For Mg2TiGeO6 (R3), I searched for the pressure that brings the lattice parameter c to 13.43 Å ± 0.03 Å. All runs used PET-OMat-S in UPET 0.3.1. I can only run calculations at the following settings: 0, 5, 10, 15 and 20 GPa.

I began with a run at 0 GPa, which gave 13.93 Å. The last value was too high. Because pressure usually shortens the lattice parameters, I chose 5 GPa for the next run, and it gave 13.75 Å. The linear estimate from the two latest runs is 13.9 GPa. Taking the nearest setting, 15 GPa, I obtained 13.44 Å. The result lies within the tolerance of the target, so no further runs are needed.